## Minimum optical phonon frequency of ZrTaC2 (P4/mmm) as a function of shear strain between [001] and [110]

The question is what shear strain between [001] and [110] brings the minimum optical phonon frequency of ZrTaC2 (P4/mmm) to 181 cm⁻¹, give or take 1 cm⁻¹. It is settled by PBEsol calculations in VASP. The choice is restricted to 0, +2.25, +4.5 and +6.75 %.

Starting at 0 %, the value comes out at 196 cm⁻¹. The first run used the setting at one end of the range, and its value was too high. Only settings on one side remain, so +2.25 % is next. It gives 194 cm⁻¹. Still short of the target, so the search continues in the same direction to +6.75 %, giving 181 cm⁻¹. That is within the tolerance, so the search ends here.